Finding the biaxial strain in the (0001) plane that gives Mg2AsCl (P3m1) a target band gap

Calculations with PBE in GPAW are used to find out at which biaxial strain in the (0001) plane the band gap of Mg2AsCl (P3m1) equals 1.15 eV, to within 0.02 eV. The set of settings for which runs can be carried out is fixed to -2.4, -1.2, 0, +1.2 and +2.4 %.

A first run is made at 0 %. It gives 1.28 eV. The result lies above the target. With only one run, the direction is not yet known, so the next run is placed at −1.2 %. It gives 1.19 eV. This is closer, but the target has not yet been reached. The next run continues in the same direction, at −2.4 %, and gives 1.08 eV. Since −2.4 % and −1.2 % are neighbours among the available settings and their results bracket 1.15 eV without either being within the tolerance, no setting satisfies the search. The best available is −1.2 %, at 1.19 eV. Linear interpolation gives about −1.6 % for the target.

The runs discussed so far appear below, listed in the order in which they were made.

```
strain (%)  band gap (eV)
0                    1.28
−1.2                 1.19
−2.4                 1.08
```